Which of the films with (100) faces that contain lead has the work function I am after

Goal: among 11 films with (100) faces that contain lead, one with a work function of 4.005 eV, within 0.020 eV. I run PBE in Quantum ESPRESSO 7.5 on the candidates one after the other.

From earlier calculations I already have the mean nearest-neighbour distance of each candidate:

| candidate | crystal structure | film | mean nearest-neighbour distance (Å) |
|---|---|---|---|
| Sr2Pb3(100) | P4/mbm | 8.4 Å | 3.2763 |
| Pb6SeS5(100) | C2/m | 6.4 Å | 2.6886 |
| PdPb2(100) | I4/mcm | 10.5 Å | 2.8755 |
| PdSn2Pb2(100) | P2/c | 18.1 Å | 2.8552 |
| Zr2SiPb(100) | Pmn2_1 | 8.0 Å | 2.7546 |
| CaMn2Pb2(100) | I4/mmm | 9.0 Å | 2.9120 |
| Ge3SnPb2(100) | I-4m2 | 6.7 Å | 2.7718 |
| CdPtPb(100) | P4/nmm | 7.1 Å | 2.7893 |
| Pd2PbAs2(100) | P4/nmm | 6.6 Å | 2.5958 |
| Hf2SiPb(100) | Pmn2_1 | 7.9 Å | 2.7386 |
| SnPb4Se5(100) | I4/mmm | 6.6 Å | 2.8725 |

Among films with (100) faces that contain lead, a larger mean nearest-neighbour distance has mostly gone with a smaller work function in earlier results, so I let that guide the choice.

The first candidate is Ge3SnPb2(100), and its work function comes out as 4.575 eV.

To bring the value down I chose PdPb2(100), whose mean nearest-neighbour distance of 2.8755 Å is larger. Its result is 3.859 eV.

A straight line through the last two results puts the target at a mean nearest-neighbour distance of about 2.8544 Å. Among those left, PdSn2Pb2(100) comes nearest (2.8552 Å), and it gives 3.848 eV.

The result for PdSn2Pb2(100) moved away from the target, against the rule of thumb, so the mean nearest-neighbour distance is not all that counts. To bring the value up I chose CdPtPb(100), whose mean nearest-neighbour distance of 2.7893 Å is smaller. Its result is 4.002 eV.

Good enough: this crystal meets the target, and it took four runs.